**Finding the number of layers that gives GeSe (Pnma) a wanted ionisation energy**

At which number of layers does GeSe (Pnma) have an ionisation energy of 4.594 eV, within 0.007 eV? To find out, we run r2SCAN+rVV10 calculations in VASP at several settings. The calculations use crystal structures that had already been relaxed with another method, rev-vdW-DF2. Here the available settings are 1, 2, 3 and 4 layers, and results exist for no others.

Starting at 2 layers, the result is 4.697 eV. The value is above the target, but one run alone does not show the direction, so we try 3 layers next and obtain 4.702 eV. This moved away from the target, so we turn round and try 1 layer, on the other side, obtaining 4.598 eV. With this result inside the tolerance, the search is finished.

Each run mentioned above appears once in the table that follows, in the order it was done.

```
layers  ionisation energy (eV)
2                        4.697
3                        4.702
1                        4.598
```